Search over pressure for a specified lattice parameter c of CsYTi2O6 (P4/mmm)

We require the pressure that brings the lattice parameter c of CsYTi2O6 (P4/mmm) to 7.7515 Å (tolerance 0.0060 Å). Runs were made with VASP 6.6.1 at the PBE level. For this study, calculations are possible at 0, 2.5, 5, 7.5 and 10 GPa and at no other setting.

The initial run was made at 2.5 GPa and gave 7.7816 Å.
It is known that pressure usually shortens the lattice parameters. As the present value is too high, the next run uses 5 GPa, which returns 7.7528 Å.
That lies within tolerance, and no further runs are needed.